Which of 8 single layers has an ionisation energy of 6.38 eV, within 0.08 eV? The ionisation energy is calculated for one candidate at a time with PBE+D3 in CP2K. The crystal structures had been relaxed beforehand with PBEsol.

From earlier calculations, the band gap values are as follows.

| candidate | band gap (eV) |
|---|---|
| MgCdCl4 | 4.45 |
| MgHgCl4 | 2.89 |
| CaMgCl4 | 5.74 |
| Sb2Se3 | 0.55 |
| MgZnCl4 | 4.96 |
| MgCuCl4 | 0.92 |
| GaS | 2.58 |
| In2Se3 | 0.47 |

For single layers, previous results link a larger band gap to a higher ionisation energy in most cases, which informs the next choice.

Run 1 is In2Se3. Its ionisation energy is 6.25 eV. The result falls short of the target. Next is a crystal with a larger band gap, Sb2Se3 (0.55 eV), which gives 5.53 eV. The result for Sb2Se3 lies further from the target, although the band gap suggested otherwise. The search continues with this in mind. To bring the value up, GaS is taken next, with a larger band gap of 2.58 eV. It gives 6.37 eV. The target value 6.38 eV is met by this crystal, and the search stops.